The volume per atom we want: a search through crystals of three elements

Among 12 crystals of three elements, I look for one with a volume per atom of 15.87 Å³, within 0.90 Å³, calculating one candidate at a time with PBE in Quantum ESPRESSO 7.5. Each candidate's mean atomic mass, already known beforehand, is in the table below.

| candidate | mean atomic mass (u) |
|---|---|
| AuPd2Bi (Heusler) | 154.70 |
| TiNbB2 (Amm2) | 40.60 |
| WGeO5 (I4mm) | 48.07 |
| GaInO3 (Cm) | 46.51 |
| Ni6Si2B (P-62m) | 46.57 |
| SiPbO4 (F-43m) | 49.88 |
| KFeF3 (cubic perovskite) | 30.39 |
| HfSnC2 (Cm) | 80.31 |
| WMoO6 (P4mm) | 46.97 |
| Zn7Te6Se (R-3m) | 93.02 |
| Pb2TeSe (R-3m) | 155.24 |
| WMoS6 (P4mm) | 59.02 |

The choice follows a trend from earlier results for crystals of three elements: a higher mean atomic mass mostly comes with a larger volume per atom.

First comes WMoS6. Its volume per atom is 32.45 Å³.

Since the result lies above the target, I pick TiNbB2, whose mean atomic mass is lower at 40.60 u. It gives 11.05 Å³.

From the last two results, a straight line gives about 44.75 u for the mean atomic mass. I take GaInO3 (46.51 u), the nearest candidate left, and get 12.45 Å³.

Since the result lies below the target, I pick SiPbO4, whose mean atomic mass is higher at 49.88 u. It gives 24.81 Å³.

Too high, so I move to a lower mean atomic mass. Ni6Si2B has 46.57 u and comes out at 10.33 Å³.

The value is too low. Next is WGeO5, with a higher mean atomic mass of 48.07 u, and it gives 16.57 Å³.

That is within the tolerance, so this is the crystal the search was for.